The aim is to find the biaxial strain in the (100) plane that brings the mean nearest-neighbour distance of Co2NiPtB4 (Pm) to 1.956 Å, within a tolerance of 0.001 Å. The calculations are carried out with r2SCAN in VASP 6.6.1. It should be recorded that runs were possible at -1.5, -1, -0.5 and 0 % and at no other settings.

A first calculation was made at 0 %. It gave 1.965 Å. Since the value so far is too high and stretching a crystal usually moves its atoms apart, the search continued with -0.5 %. This run gave 1.962 Å. According to a linear estimate based on the last two runs, the target lies at about -1.50 %. The nearest possible setting is -1.5 %, and it gave 1.956 Å. The result agrees with the target of 1.956 Å within the tolerance, so no further runs are needed. The search took three runs.